A value of the pressure is looked for at which the lattice parameter a of WMoP2Br2 (P-6m2) lies within 0.001 Å of 3.206 Å. The calculations are done in SIESTA with vdW-DF-cx. For this question, the settings at which runs can be carried out are 0, 0.5, 1 and 2 GPa, and no others.

A value of 3.211 Å is found in the first run, which is made at 0 GPa. The result obtained so far is too high. This can be corrected by using the fact that pressure usually shortens the lattice parameters. On that basis 1 GPa is chosen, giving 3.199 Å.

By a linear estimate through the last two points, about 0.42 GPa would be needed. The run is therefore made at 0.5 GPa, the nearest available setting, and gives 3.205 Å. This is within the tolerance, so the search is complete.